**Finding the strain along [0001] under uniaxial stress at which CoIr2Ru3 (P-3m1) reaches a target mean nearest-neighbour distance**

Which strain along [0001] under uniaxial stress gives CoIr2Ru3 (P-3m1) a mean nearest-neighbour distance of 2.650 Å, allowing 0.001 Å? The answer comes from calculations with PET-OMat-S, run in UPET. Runs can only be done at -1.5, -0.75, 0, +0.75 and +1.5 %. Nothing in between is available.

At -1.5 %, the first calculation yields 2.622 Å. We know that stretching a crystal usually moves its atoms apart. With the value so far too low, the next setting to try is -0.75 %. It gives 2.633 Å.

A straight line through the last two runs reaches the target at about +0.41 %. The nearest available setting is +0.75 %, which gives 2.645 Å. A straight line through the two latest runs crosses the target at about +1.37 %. The run at +1.5 %, nearest to this, gives 2.651 Å. The target of 2.650 Å is met within the tolerance, and the search finishes after four runs.